Among 16 crystals of space group C2/m, the workflow seeks one with a volume per atom within 0.700 Å³ of 17.371 Å³, calculating the volume per atom with LDA in CP2K for one candidate at a time. Known mean atomic mass for all candidates:

| candidate | mean atomic mass (u) |
|---|---|
| Sc3In2N5 | 43 |
| Zr6Al2CO | 63 |
| Al2GaTe3 | 84 |
| YSc2InN4 | 44 |
| In4PClO4 | 59 |
| Ca6Ge2SO | 43 |
| Sn2Se3S | 84 |
| BiSbS3 | 85 |
| As2Te3 | 107 |
| Sb4Te3S3 | 97 |
| YCI | 76 |
| Ti4V3N7 | 32 |
| BiS2 | 91 |
| NaBiO3 | 56 |
| Ca2Mg4Te3S3 | 55 |
| Ca6AsP2I3 | 63 |

Among crystals of space group C2/m, earlier results show that a higher mean atomic mass mostly goes with a larger volume per atom. This guides the choice of candidates.

First, NaBiO3 is calculated. Its volume per atom is 14.667 Å³. To raise the result, Zr6Al2CO is tried, with a higher mean atomic mass of 63 u. It gives 16.817 Å³. This is the crystal being looked for. The search ends after two runs.